## Which share of Ge replaced by Sn brings the formation energy of Si3Ge3N8 (Cc) to a set value

Using HSE06 in the unnamed plane-wave code, we calculate the formation energy of Si3Ge3N8 (Cc) at several values of the share of Ge replaced by Sn until it reaches -0.405 eV/atom, within 0.010 eV/atom. Calculations are available only at 0, 33.3, 66.7, 83.3 and 100 %, so the answer has to be chosen from among these settings.

Starting at 100 %, the result is -0.341 eV/atom.

We started at one end of the available settings, and the value there is too high. Only the settings on the opposite side can help, so the next run uses 83.3 % and yields -0.399 eV/atom. That is close enough to the target, and the search is complete after two runs.